The question to be answered is at which strain along [110] under uniaxial stress the uniaxial stress of KBH4 (F-43m) reaches 0.223 GPa, within 0.050 GPa. It is answered by calculations with r2SCAN in VASP. It is assumed that runs are possible at -2, -1, +1 and +2 % and at no other settings.

A first run is made at +2 %, and a value of 0.459 GPa is obtained.

The next setting is fixed by the observation that more stretching needs more tensile stress. As the present value is too high, the run is made at −1 %. It gives −0.239 GPa.

From a linear estimate based on the last two results, the target should be reached near +1.0 %. The run is therefore made at +1 %, the closest setting available, and 0.239 GPa is obtained.

This is within the tolerance, and the search is ended.